I searched for the pressure at which the calculated lattice parameter a of GaGe2SbTe5 (P3m1) equals 4.1667 Å within 0.0050 Å. All runs used rev-vdW-DF2 in Quantum ESPRESSO 7.5. Only a fixed set of settings could be run, namely 0, 1, 2, 3 and 4 GPa.

The first run, at 0 GPa, gave 4.1955 Å. The last result was too high, and because pressure usually shortens the lattice parameters, the following run used 2 GPa. It returned 4.1451 Å. According to a linear estimate, the target lies at about 1.1 GPa. The run at 1 GPa, as close to this as the settings allow, gave 4.1688 Å. This falls within the tolerance, and the search was complete.